### The density of crystals of space group P4/mbm that contain tin: a search for a target value

We seek, among 10 crystals of space group P4/mbm that contain tin, a crystal with a density of 4.150 g/cm³. A deviation of 0.200 g/cm³ is accepted. Each candidate is calculated separately with PET-OMat-S, using UPET 0.3.1. Each candidate is listed with its mean atomic mass, which is known beforehand.

```
candidate  mean atomic mass (u)
Sc2Ni2Sn                     65
La2Ni2Sn                    103
CsSnI3                      126
Sc2Ag2Sn                     85
Sc2Al2Sn                     53
Sc2Au2Sn                    121
Ge2Sn3                      100
Pr2SnPb2                    163
Lu2Pd2Sn                    136
Li2Sn5                       87
```

The choice is guided by a trend. For crystals of space group P4/mbm that contain tin, those with a higher mean atomic mass mostly show a higher density. The starting candidate is Ge2Sn3. The value obtained is 6.747 g/cm³. This is too high. The next candidate should have a lower mean atomic mass. We take Sc2Ni2Sn, with a mean atomic mass of 65 u. It gives 6.340 g/cm³. Too high. We move to a lower mean atomic mass and select Sc2Al2Sn, with 53 u. There the value is 4.185 g/cm³. The result matches the target of 4.150 g/cm³. This crystal is the one sought.